Task: find the biaxial strain in the (10-10) plane at which the mean nearest-neighbour distance of Cr2AlC (P6_3/mmc) reached 2.1048 Å, within 0.0020 Å. Calculations were run with PBEsol in VASP. Runs were possible only at -2, -1, 0, +1 and +2 %.

A first calculation at +1 % gave 2.1198 Å. The value so far was too high. Since stretching a crystal usually moves its atoms apart, the next run used 0 %, on the side this pointed to, and gave 2.1165 Å. Still short of the target after a step in the right direction, so the setting was moved on to -2 %. Result: 2.0907 Å. A linear estimate placed the target at about -0.9 %. The run was made at -1 % instead, as the nearest possible setting, and gave 2.1034 Å. This result was close enough to the target of 2.1048 Å, within the tolerance, and the search was finished.